**Which share of O replaced by Cl gives TiO2 (I4/mmm) the maximum gap near the Fermi level we want**

At what share of O replaced by Cl does the maximum gap near the Fermi level of TiO2 (I4/mmm) come to 1.61 eV (within 0.01 eV)? To find out, we ran PBE calculations in GPAW 26.7.0. We relaxed the structures with LDA first and then ran the calculations on them. Runs can only be done at the following settings: 0, 4.17, 6.25 and 12.5 %.

We start at 4.17 % and get 1.54 eV.

That falls short of the target. To see which way to go we need a second run, at 0 %, and it gives 1.61 eV.

This is close enough to the target of 1.61 eV, which ends the search after two runs.